The question now is which of 13 crystals that contain copper has a mean nearest-neighbour distance of 2.494 Å, to within 0.020 Å. I calculate the mean nearest-neighbour distance with MACE-MPA-0 in MACE, one candidate at a time.

The table below lists the mean atomic mass of each candidate, which is already known.

| candidate | structure | mean atomic mass (u) |
|---|---|---|
| ZnCdCu8O10 | R-3m | 42 |
| LaCeCu2Sn2 | P-3m1 | 107 |
| CoCu3 | P-6m2 | 62 |
| CuPtSn2 | Pnnm | 124 |
| CoCu4 | C2/m | 63 |
| Sm2CuO4 | I4/mmm | 61 |
| In2CuO4 | I4/mmm | 51 |
| MgCu4S5 | R3m | 44 |
| Cu2Ir | I4/mmm | 106 |
| Cu3AgO2 | R-3m | 55 |
| Al2Cu3 | C2/m | 49 |
| AlCuTe2 | Pmn2_1 | 86 |
| Al2Ni2CuRu | P-4m2 | 56 |

I rely on a pattern seen earlier for crystals that contain copper: those with a higher mean atomic mass mostly show a larger mean nearest-neighbour distance.

To begin, I calculate Al2Cu3 and obtain a mean nearest-neighbour distance of 2.560 Å.

Too high, then. I move to ZnCdCu8O10, whose mean atomic mass is lower at 42 u, and get 2.137 Å.

Too low, then. I move to MgCu4S5, whose mean atomic mass is higher at 44 u, and get 2.292 Å.

This is where the search ends without a match. The rule and the results both point to a mean atomic mass between 44 u and 49 u, and no untried candidate has one there. The nearest result belongs to Al2Cu3, at 2.560 Å.